The aim was to find the strain along [001] under uniaxial stress at which the volume per atom of NiPdGe2 (P2_1/m) reached 14.58 Å³, within 0.01 Å³. Each run was an HSE06 calculation in the unnamed code. The settings open to the runs were limited to -3.6, -2.4, -1.2 and 0 %.

The starting point was 0 %, where the value came out as 14.62 Å³. The value so far was too high. Since stretching a crystal usually gives it more volume, the next run used -2.4 %, which gave 14.54 Å³. A straight line through the last two runs reached the target at about -1.2 %. The nearest available setting was -1.2 %, which gave 14.58 Å³. The result matched the target of 14.58 Å³ within the tolerance, and no further runs were made.

The runs described above are collected in the table below, in the order in which they were performed.

| strain (%) | volume per atom (Å³) |
|---|---|
| 0 | 14.62 |
| -2.4 | 14.54 |
| -1.2 | 14.58 |